The task is to find the biaxial strain in the (110) plane that brings the minimum direct gap of Zr2HfTiO8 (I-42m) to 3.45 eV, within 0.01 eV. Each run is a calculation with PBE in CP2K 2026.2. The geometries were not relaxed with the same method. They had been relaxed with PBEsol in advance. Calculations are available only at the following settings: -3, -2, -1 and 0 %.

At -1 %, the starting point, the value is 3.57 eV.

The value is too high, but one run gives no direction. A further run at -2 % is needed. It yields 3.50 eV.

On a linear estimate, the target lies at about -2.7 %. The nearest setting we can use is -3 %. There the value is 3.45 eV.

At -3 %, the result of 3.45 eV is acceptable. The search is complete.